The biaxial strain in the (001) plane at which SiGe2 (C2/m) has a band gap of 0.83 eV (tolerance 0.01 eV) is determined from a series of G0W0@PBEsol calculations with VASP. The crystal structures were relaxed beforehand with PBEsol. Calculations are available only at -0.5, 0, +0.5 and +1 %.

Run 1: 0 %, result 0.86 eV.

The result lies above the target. To find out which way the value moves, a run at −0.5 % is made, giving 0.87 eV.

Since the result moved away from the target, the search turns to the other side, +0.5 %, giving 0.83 eV.

This meets the target within the tolerance. No further runs were made.